Goal for ZnPbS2 (P-6m2): find the pressure that gives a minimum direct gap of 2.550 eV, to within 0.010 eV. Runs are done in GPAW at the PBE0@PBE level. The crystal structures were relaxed beforehand with rev-vdW-DF2. We can set up runs at 0, 0.5, 1 and 1.5 GPa and at no other setting.

Beginning with 1.5 GPa, the value comes out at 2.341 eV.
First run used the outermost setting, and the value was too low. That leaves settings on one side only. Next: 1 GPa, which gives 2.392 eV.
Continuing past the last setting, 0.5 GPa is tried and yields 2.448 eV.
On a linear estimate the target lies at about -0.41 GPa. The closest setting that can be run is 0 GPa: 2.544 eV.
This meets the target of 2.550 eV. Search ends.